**Finding a crystal of chosen density of states near the Fermi level among crystals that contain niobium**

Calculations with r2SCAN in the unnamed code are run on one candidate at a time to find which of 12 crystals that contain niobium has a density of states near the Fermi level of 0.664 states/eV per atom, within 0.030 states/eV per atom. Earlier calculations give the following volume per atom for each candidate.

```
candidate,structure,volume per atom (Å³)
Ca3NbAs2C,P-6m2,23.0
NbIrRu2,P4/mmm,14.6
Ta3NbSi4,Pmmm,15.7
Nb5V4W,P4/mmm,16.0
NbC,Cmcm,12.4
ZrNbC2,R-3m,12.1
Ta2NbCN2,P3m1,11.0
Nb2Cr3Mo,R-3m,14.6
Nb2PtIrMo4,Pm,16.0
Nb4Ru2CN,P-3m1,13.7
Ta3Nb2N5,P-6m2,10.8
HfNbC,R3m,15.2
```

The choice is guided by earlier results for crystals that contain niobium: where the volume per atom is larger, the density of states near the Fermi level is mostly higher too. The search starts with Nb2Cr3Mo, which gives 1.057 states/eV per atom. As the value is above the target, ZrNbC2 is chosen next for its smaller volume per atom of 12.1 Å³. It yields 0.308 states/eV per atom. A straight line through the last two results puts the target at a volume per atom of about 13.3 Å³. Of those left, Nb4Ru2CN comes nearest (13.7 Å³) and gives 0.663 states/eV per atom. This crystal is the one sought, and the search ends.